Setting the band gap of SiO2 (Pccn) through the biaxial strain in the (100) plane

Calculations with RPBE in VASP are used to find the biaxial strain in the (100) plane that brings the band gap of SiO2 (Pccn) to 5.793 eV, within 0.009 eV. The crystal structures were relaxed with PBEsol beforehand. Calculations are available only at the following settings: -0.8, 0, +0.8 and +1.6 %.

The search begins at 0 %, with a result of 5.856 eV. Since the value is too high and its trend unknown, a second run is made at +0.8 %. It yields 5.798 eV. The target of 5.793 eV is thus met within the tolerance, and the search stops here.